## Which of the crystals of space group P4_2/mnm has the wanted maximum zone-centre phonon frequency without LO shift

I looked for a maximum zone-centre phonon frequency without LO shift of 324.98 cm⁻¹, within 20.00 cm⁻¹, among 8 crystals of space group P4_2/mnm. Each candidate was calculated in turn, using HSE06 in the unnamed plane-wave code.

Here is the volume per atom of each candidate from earlier calculations.

| candidate | volume per atom (Å³) |
|---|---|
| BeO | 7.074 |
| TaO2 | 11.668 |
| VO2 | 9.722 |
| ZrO2 | 12.751 |
| MoO2 | 11.279 |
| TiSe2 | 22.509 |
| TiO2 | 10.297 |
| TiS2 | 19.427 |

For crystals of space group P4_2/mnm, earlier results show a clear trend. A larger volume per atom usually means a lower maximum zone-centre phonon frequency without LO shift. So I picked candidates with that in mind.

1. BeO came first, with a result of 999.94 cm⁻¹.
2. Too high. Next was TiS2, with a larger volume per atom of 19.427 Å³. The result was 413.45 cm⁻¹.
3. A straight line through the last two results puts the target at a volume per atom of about 21.290 Å³. Of those left, TiSe2 comes nearest, at 22.509 Å³. It gave 331.48 cm⁻¹.

That matches 324.98 cm⁻¹ within the tolerance. This is the one. It took three runs.